Calculations with PBEsol in Quantum ESPRESSO seek the biaxial strain in the (001) plane at which the volume per atom of Zr4In5Co2 (P2/m) equals 20.4 Å³, within 0.1 Å³. Calculations are available only at -1.5, 0, +1.5 and +3 %.

At 0 %, the first result is 19.6 Å³. The last result was too low. In general, stretching a crystal usually gives it more volume. This led to +1.5 % as the next setting, with a result of 20.0 Å³.

The last two runs define a straight line. It meets the target at about +3.0 %. The next run is at +3 %, the nearest setting. The result is 20.4 Å³. The result lies within the tolerance. No further runs were needed.